The task is to identify which of 9 crystals that contain selenium reaches a density of states near the Fermi level of 0.04 states/eV per atom within 0.01 states/eV per atom. Calculations with rev-vdW-DF2 in Quantum ESPRESSO 7.5 treat one candidate at a time. The following table reports the mean nearest-neighbour distance of each candidate from earlier calculations.

<table>
<tr><th>candidate</th><th>mean nearest-neighbour distance (Å)</th></tr>
<tr><td>SnSe (NiAs type)</td><td>3.034</td></tr>
<tr><td>WMoSe6 (Amm2)</td><td>2.400</td></tr>
<tr><td>TiWTe2Se2 (P3m1)</td><td>2.625</td></tr>
<tr><td>ZrWSnSe6 (P3m1)</td><td>2.652</td></tr>
<tr><td>HfTiTe2Se2 (Pm)</td><td>2.660</td></tr>
<tr><td>GaInSe2 (I4cm)</td><td>2.591</td></tr>
<tr><td>PtTeSe (P-3m1)</td><td>2.632</td></tr>
<tr><td>GeSe (NiAs type)</td><td>2.844</td></tr>
<tr><td>PbSe (NiAs type)</td><td>3.102</td></tr>
</table>

For crystals that contain selenium, earlier results indicate that the mean nearest-neighbour distance and the density of states near the Fermi level mostly move in opposite directions: a larger mean nearest-neighbour distance tends to accompany a smaller value of density of states near the Fermi level. The choice of candidates follows this.

First, SnSe is calculated, giving a density of states near the Fermi level of 0.17 states/eV per atom.

The result lies above the target. The search therefore moves to PbSe, whose mean nearest-neighbour distance is larger at 3.102 Å, and obtains 0.03 states/eV per atom.

PbSe meets the target with 0.03 states/eV per atom, after two runs.